From 11 crystals that contain germanium, a crystal with a band gap of 4.6 eV, within 0.2 eV, was sought. Each candidate was calculated individually with revPBE in SIESTA. Before the properties were calculated, each structure had been relaxed at the r2SCAN level. Known values of the mean atomic mass for all candidates were as follows.

```
candidate    structure  mean atomic mass (u)
BaTiGe          P4/nmm                    86
TiGeN2O             Cm                    33
SiGeO4          C222_1                    27
Si14Ge4SnC          P1                    41
ZrTi3Si2Ge2         Pm                    55
Si2GeC              P1                    35
TiWGe            P-62m                   101
Si9Ge              I-4                    33
SiGe3O8             C2                    31
Si5Ge7N16           P1                    31
Si4GeSn3            P2                    68
```

Among crystals that contain germanium, earlier results showed that the band gap was mostly smaller where the mean atomic mass was higher, and candidates were chosen accordingly. Starting with Si4GeSn3, we obtained 0.0 eV. The result was too low, so a crystal with a lower mean atomic mass was chosen next: SiGe3O8, with a mean atomic mass of 31 u. It gave 4.0 eV. The next candidate, SiGeO4, was chosen for its lower mean atomic mass of 27 u, because the previous value was too low. It gave 4.6 eV. This crystal met the requirement, and the search ended after three runs.